**Finding the pressure that gives Hf2TiNb2C5 (I4mm) a target change in volume per atom**

For Hf2TiNb2C5 (I4mm), we look for the pressure that gives a change in volume per atom of -0.790 % within 0.100 %, using PET-OMat-S calculations in UPET. We restrict the calculations to the settings 2, 4, 6 and 8 GPa, since the setup admits no others.

We start at 6 GPa and obtain -2.256 %. This is too low, and one run does not show which way to go, so we make a second run at 4 GPa. It gives -1.531 %. From a linear estimate through the last two points, the target lies at about 2.0 GPa. At the nearest setting, 2 GPa, we find -0.779 %. This is close enough to the target of -0.790 %, and the protocol ends after three runs.